**Search for a target volume per atom among crystals that contain gallium**

The aim is a crystal among 14 crystals that contain gallium whose volume per atom is 20.60 Å³, within 0.70 Å³. The volume per atom is obtained with PBE in the unnamed code for one candidate after another.

The table lists the known mean atomic mass of every candidate.

| candidate | structure | mean atomic mass (u) |
|---|---|---|
| GaIn | Cmmm | 92 |
| Ga2SnO4 | spinel | 46 |
| Ga2TeS5 | I4 | 53 |
| ScGa3P2 | P6/mmm | 53 |
| Ga4AsN3 | R3m | 49 |
| Ga2Sb | Cmcm | 87 |
| GaP | P4_32_12 | 50 |
| Al2Ga3N5 | I4/mmm | 33 |
| GaB3As4 | P3m1 | 50 |
| GaS3 | Im-3m | 41 |
| GaO3 | Im-3m | 29 |
| Ga3InP2 | P4mm | 64 |
| Al3GaSb4 | I-42m | 80 |
| GaIn3Sb2N2 | P3m1 | 86 |

Earlier results for crystals that contain gallium show that those with a higher mean atomic mass mostly have a larger volume per atom. This trend guided the choice of candidates.

The first candidate is GaO3, with a volume per atom of 9.01 Å³. This is too low, so a crystal with a higher mean atomic mass is next: Ga3InP2, at 64 u. It gives 23.05 Å³. Too high, so the search moves to a lower mean atomic mass. Ga2TeS5, with 53 u, gives 26.44 Å³. Contrary to the rule, Ga2TeS5 leads away from the target. The mean atomic mass alone does not decide the outcome, and the search continues. With the value too high, the next candidate is Al2Ga3N5, with a lower mean atomic mass (33 u). It yields 9.22 Å³. A linear estimate from the last two results gives a mean atomic mass of about 46 u. Of the remaining candidates, Ga2SnO4 (46 u) is closest. It yields 12.81 Å³. The target lies above this value, so GaP, at a higher mean atomic mass of 50 u, is calculated next: 20.53 Å³. This is the crystal sought. The search took six runs.